# A target band gap among crystals that contain yttrium

Question: which of 11 crystals that contain yttrium has a band gap of 1.57 eV, within 0.20 eV? The band gap is calculated with PBE in GPAW, one candidate at a time. The geometries used here were relaxed with PBEsol beforehand.

Already known for all candidates is the mean atomic mass:

| candidate | structure | mean atomic mass (u) |
|---|---|---|
| YPt | Pnma | 142.0 |
| LuYAl2O6 | P4/mmm | 41.4 |
| LaYAl2O6 | R32 | 37.8 |
| KYCd2Cl8 | Cm | 53.0 |
| LaYCd4Co4As4 | Pm | 86.6 |
| YIn2BiO6 | P-3m1 | 62.4 |
| LaYAl2O6 | Imm2 | 37.8 |
| Y3ClO4 | P4/mmm | 45.8 |
| YAl2GaN4 | Cm | 33.6 |
| BaY2Zr | P-6m2 | 101.6 |
| CsY2CuS4 | Cmcm | 62.8 |

For crystals that contain yttrium, earlier results suggest that the band gap is mostly smaller where the mean atomic mass is higher, so the choice follows the mean atomic mass. LaYAl2O6 (Imm2) comes first. Its band gap is 4.20 eV. The result is too high. Next comes LaYCd4Co4As4, whose mean atomic mass is higher (86.6 u). It gives 0.00 eV. A straight line through the two latest results reaches the target at a mean atomic mass of about 68.4 u. Next is CsY2CuS4, the closest left at 62.8 u, giving 1.00 eV. Linear estimate: a mean atomic mass of about 49.2 u. Nearest remaining candidate Y3ClO4 (45.8 u), result 1.55 eV. This is the crystal that was wanted, and the search ends.